Target: an in-plane stress of -5.773 GPa for TaVO5 (P2_1/m), within 0.900 GPa, to be reached by adjusting the biaxial strain in the (010) plane. Runs use PBEsol in VASP 6.6.1. We can run at -3, -1.5, +1.5 and +3 %, nothing in between.

First run at +3 % gives 6.534 GPa. More stretching needs more tensile stress. With the current value too high, that points to -1.5 %, which gives -5.185 GPa. The search ends with this run, as the result lies within the tolerance.